This search determines the biaxial strain in the (100) plane that brings the density of Al2GaAs2P (Imm2) to 3.955 g/cm³, within 0.008 g/cm³. Calculations use PET-OMat-S+D3(BJ) and are performed in UPET 0.3.1. Runs are available only at the following settings: -3, -2, -1 and 0 %.

Run 1, at 0 %: 3.848 g/cm³. The current result is too low. It is known that stretching a crystal usually lowers its density. Accordingly, -2 % is chosen next. Result: 3.952 g/cm³. This value lies within the tolerance around the target of 3.955 g/cm³, so the search stops here.